Target: lattice parameter c of TiAu (P4/nmm) equal to 6.157 Å (tolerance 0.004 Å). Varied: share of Au replaced by Ag. Method: r2SCAN, the unnamed code. The data set contains runs at 0, 6.25, 12.5 and 25 % and at no other settings.

The search starts at 12.5 %, which gives 6.118 Å. Since the result falls short of the target and one run cannot show the trend, 6.25 % is tried next. Result: 6.109 Å. The previous change increased the deviation. A run at 25 %, in the opposite direction, gives 6.159 Å. This is within the tolerance, and the search ends. An exact value of 6.157 Å corresponds, by interpolation, to about 24.39 %.